For MgZnSeS (P3m1), we want to find the pressure at which the density comes to 4.02 g/cm³, within 0.02 g/cm³. We answer this with calculations using PBEsol in GPAW. Before we look for an answer, keep in mind that calculations can only be run at a fixed set of settings, namely 0, 1.5, 3 and 6 GPa.

The first run, at 0 GPa, gives 3.71 g/cm³. The value so far is too low. We know that pressure raises the density, so the next setting should lie on the side this points to. We try 1.5 GPa, which gives 3.80 g/cm³.

If we draw a straight line through the last two results, it meets the target at roughly 5.2 GPa. We take the closest available setting, 6 GPa, and get 4.03 g/cm³. This is within the tolerance, so we stop. In total the search needed three runs.